Looking through crystals that contain gallium for the required effective electron mass

The task is to find, among 17 crystals that contain gallium, a crystal whose effective electron mass is 0.186 mₑ to within 0.010 mₑ. Each candidate is calculated separately using VASP 6.6.1 with r2SCAN. Before choosing, I collected the band gap of each candidate from earlier calculations, as shown in the following table.

<table>
<tr><th>candidate</th><th>structure</th><th>band gap (eV)</th></tr>
<tr><td>Al3Ga5C6</td><td>Pm</td><td>0.924</td></tr>
<tr><td>AlGa2In3P6</td><td>Pm</td><td>1.579</td></tr>
<tr><td>Al2GaInS6</td><td>P-6m2</td><td>0.713</td></tr>
<tr><td>GaBiO3</td><td>I4/mcm</td><td>1.761</td></tr>
<tr><td>AlGa4InN6</td><td>P3</td><td>2.195</td></tr>
<tr><td>ScAlGa4In2As8</td><td>Pm</td><td>0.527</td></tr>
<tr><td>Mg2Sc3GaO8</td><td>R-3m</td><td>4.382</td></tr>
<tr><td>AlGa3Ag4Se8</td><td>C2</td><td>1.013</td></tr>
<tr><td>ZnAl3GaCdO8</td><td>R3m</td><td>3.510</td></tr>
<tr><td>Al5GaSb2P4</td><td>Cm</td><td>0.921</td></tr>
<tr><td>Sc3Al3GaB5N12</td><td>P31m</td><td>2.515</td></tr>
<tr><td>Ga2InAsP2</td><td>I-4m2</td><td>1.170</td></tr>
<tr><td>Ga2BAs2P</td><td>Imm2</td><td>0.600</td></tr>
<tr><td>GaIn4P5</td><td>R3m</td><td>0.865</td></tr>
<tr><td>ScAl2Ga3N6</td><td>P-4m2</td><td>2.823</td></tr>
<tr><td>YScGaN3</td><td>Imm2</td><td>1.357</td></tr>
<tr><td>Ga2Cu2Te3S</td><td>Pc</td><td>0.371</td></tr>
</table>

To choose the next candidate, I relied on earlier results for crystals that contain gallium: in these, a larger band gap mostly comes with a larger effective electron mass.

First I calculated Ga2Cu2Te3S, and the effective electron mass is 0.115 mₑ.

The value is below the target. I therefore chose Al2GaInS6, with its larger band gap of 0.713 eV, and got 0.146 mₑ.

Drawing a straight line through the two latest results suggests a band gap of roughly 1.154 eV. The closest remaining crystal is Ga2InAsP2, at 1.170 eV, which yields 0.090 mₑ.

Against the rule of thumb, Ga2InAsP2 took the result further from the target. The band gap is clearly not the only factor, and the search goes on. Since the result is too low, I moved to AlGa2In3P6, whose band gap is larger at 1.579 eV. The result is 0.134 mₑ.

From a linear estimate over the last two runs, the band gap should be about 2.062 eV. The closest remaining candidate is AlGa4InN6 at 2.195 eV, which gives 0.190 mₑ.

I therefore ended the search here, since this is the crystal I set out to find.